Among 11 crystals that contain arsenic, find one with an effective hole mass of 0.228 mₑ (tolerance 0.008 mₑ). Calculations: r2SCAN in VASP 6.6.1, one candidate per run. The structures were relaxed with PBE beforehand.

Each candidate's band gap, from earlier calculations:

```
candidate          band gap (eV)
Ga2In3AsP4 (R3m)            0.73
Al2In5As3P4 (R3m)           0.72
Al12SbAs8P3 (Cm)            1.68
Cs2BiAsO4 (C2)              2.64
Al12Sb3As8P (Cm)            1.58
CaBe2AsP (C2/m)             0.90
AlIn5As4P2 (Pm)             0.43
Al5InAs3P3 (Cm)             1.50
Al3In3AsP5 (Pmm2)           1.66
Al2Ga2Sb3As (Pm)            0.43
Al2AsP (Pm)                 1.66
```

The choice uses a trend from earlier results for crystals that contain arsenic: where the band gap is larger, the effective hole mass is mostly larger too.

First candidate Al3In3AsP5, result 0.298 mₑ.

Too high. A smaller band gap should help, so Al5InAs3P3 (1.50 eV) comes next and yields 0.294 mₑ.

Above the target. A smaller band gap is tried with CaBe2AsP (0.90 eV), which gives 0.252 mₑ.

Since the value is too high, the next candidate is Ga2In3AsP4, whose band gap is smaller (0.73 eV). Result: 0.144 mₑ.

Short answer: no hit. If the results so far and the search rule hold, the wanted crystal should have its band gap between 0.73 eV and 0.90 eV, and the untried candidates all lie outside that range. Closest result: CaBe2AsP with 0.252 mₑ.